Finding the strain along [0001] under uniaxial stress that gives Be (hcp) a chosen basal-plane Drude plasma energy

Calculations with optB88-vdW in VASP seek the strain along [0001] under uniaxial stress at which the basal-plane Drude plasma energy of Be (hcp) equals 6.19 eV, within 0.04 eV. Calculations are available only at -2.4, -1.2, 0, +1.2 and +2.4 %.

A first calculation at 0 % yields 5.99 eV. This lies below the target. To find the direction, a run at +2.4 % follows. It yields 5.59 eV. The last two runs define a straight line. It meets the target at about -1.2 %. The next run is at -1.2 %, the nearest setting. The result is 6.21 eV. The target is reached at -1.2 %, with 6.21 eV.